# Screening crystals that contain gallium for a target minimum direct gap

I looked for a minimum direct gap of 3.6 eV, within 0.1 eV, among 12 crystals that contain gallium. Each candidate was calculated in turn, using PBE0@PBE in GPAW 26.7.0. The structures were relaxed first, with PBEsol. These calculations used them as they were. Each candidate's mean atomic mass was already available:

| candidate | structure | mean atomic mass (u) |
|---|---|---|
| BaGa2O4 | Cc | 48.7 |
| Al5GaN6 | Pm | 24.1 |
| Ga3AsP2 | P-4m2 | 57.7 |
| GaAlN2 | Pmn2_1 | 31.2 |
| AlGa2P3 | I-4m2 | 43.2 |
| GaIn2As2P | Cm | 80.0 |
| Al3Ga2InSb6 | Pm | 88.8 |
| Al3Ga2InN6 | Cm | 34.9 |
| Al2GaP3 | P3m1 | 36.1 |
| Ba3GaN3 | P6_3/m | 74.8 |
| AlGaIn6N8 | Pm | 56.1 |
| SrGa2As2 | P2_1/c | 75.4 |

The choice follows a trend seen for crystals that contain gallium: where the mean atomic mass is higher, the minimum direct gap is mostly smaller.

1. I started with Al3Ga2InSb6, which gave 2.0 eV.
2. That falls short. A crystal with a lower mean atomic mass should help, so I ran Ga3AsP2, whose mean atomic mass is 57.7 u. It gave 2.7 eV.
3. The result was below the target. So I went to a lower mean atomic mass and chose AlGa2P3 (43.2 u). That gave 3.1 eV.
4. A linear estimate from the last two results points to a mean atomic mass near 25.1 u. The closest remaining candidate is Al5GaN6 (24.1 u). The result was 5.1 eV.
5. A straight line through the two latest results hits the target at a mean atomic mass of about 38.4 u. The best match left is Al2GaP3, at 36.1 u, and it gave 3.6 eV.

This one fits, so I stopped here.